## Matching a wanted maximum zone-centre phonon frequency without LO shift within crystals of space group I-42m

Which of 16 crystals of space group I-42m has a maximum zone-centre phonon frequency without LO shift of 479 cm⁻¹, within 20 cm⁻¹? Candidates are calculated one at a time, using PET-OMat-S in UPET.

Earlier calculations supply the volume per atom for each candidate. The table below gives them.

| candidate | volume per atom (Å³) |
|---|---|
| Ca2GaCuSe4 | 28.724 |
| RbV2BiO6 | 12.156 |
| Li2Cu2SnS4 | 20.008 |
| Zr2HfNbO8 | 11.324 |
| Al2GaAsN4 | 12.132 |
| Mg2AlCuSe4 | 24.456 |
| NaHf2SbO6 | 13.156 |
| Mg2AlCuS4 | 20.809 |
| Li2Cu2MoS4 | 18.345 |
| Li3BiO4 | 12.485 |
| Li2CdGeTe4 | 31.926 |
| LaLuAl2O6 | 10.590 |
| Mg2AlCuTe4 | 31.147 |
| Mn2GaAgSe4 | 25.607 |
| Co4PtRuSi6 | 13.510 |
| LiAg2PS4 | 21.644 |

The choice is guided by earlier results for crystals of space group I-42m. There, a larger volume per atom usually means a lower maximum zone-centre phonon frequency without LO shift.

Candidate one is Mg2AlCuTe4. Result: 292 cm⁻¹.

The result falls short of the target. So the search moves to a smaller volume per atom, picking Mg2AlCuSe4 (24.456 Å³). The result is 337 cm⁻¹.

That is too low. The next candidate has a smaller volume per atom: Li2Cu2MoS4, at 18.345 Å³. It gives 480 cm⁻¹.

This is the crystal sought. The search ends.